Calculations with r2SCAN in VASP 6.6.1 are used to identify which of 8 crystals of four elements reaches a volume per atom of 10.119 Å³, within 0.300 Å³, by taking the candidates one at a time.

The following table gives the known mean atomic mass of each candidate.

```
candidate    structure  mean atomic mass (u)
YScTa2O8            C2                  52.0
AlGaInAs3         Imm2                  72.7
La2Zn6Si3Pb      P-6m2                  80.1
BaSr3Zr2O8        Amm2                  50.8
LaLuSc2O6       P4/mmm                  50.0
Co2CuPdO4         P2/m                  44.0
Ti2TaSiC2         P3m1                  54.8
Pd2Pt2Si3Ge         Pm                  95.0
```

In earlier results for crystals of four elements, a higher mean atomic mass has mostly been accompanied by a larger volume per atom. We use this trend to decide which of the candidates to examine.

1. For the first candidate, Pd2Pt2Si3Ge, the volume per atom is found to be 15.310 Å³.
2. Because the last value is too high, the next candidate should have a lower mean atomic mass. AlGaInAs3, at 72.7 u, is chosen and yields 24.589 Å³.
3. AlGaInAs3 brings the value further from the target, contrary to the guide. The mean atomic mass is therefore not all that counts, and the search continues. Since the value lies above the target, we turn to a crystal with a lower mean atomic mass, namely Co2CuPdO4 with 44.0 u, and obtain 10.035 Å³.

For Co2CuPdO4 we obtain 10.035 Å³, close enough to 10.119 Å³, so the search is complete after three runs.